At which biaxial strain in the (010) plane does the density of CrPdO2 (C2/m) come to 6.950 g/cm³, within 0.009 g/cm³? The question was answered with PBE calculations carried out in VASP. Runs are available at -2.25, -1.5, -0.75 and 0 % and at no other settings, which means the setting in question can only be one of these.

The first run, at -0.75 %, gives 7.011 g/cm³. It is known that stretching a crystal usually lowers its density. With the current value too high, this pointed the search toward 0 %, and the run there gave 6.950 g/cm³. That is close enough to 6.950 g/cm³ to fall within the tolerance, and no further runs were needed.